To see where the bulk modulus of Pb (fcc) comes to 46.3 GPa within 3.0 GPa, I varied the share of Pb replaced by Ag and calculated each case with PET-OMAD-S in UPET. The settings available to me are 0, 25, 75 and 100 %, and nothing in between.

The first calculation was at 100 %. It came out at 112.5 GPa.

The value from my first run was too high, and that run had used the last setting available in that direction. That left one side only, so I tried 25 % and got 47.0 GPa. Close enough to the target, so I stopped here.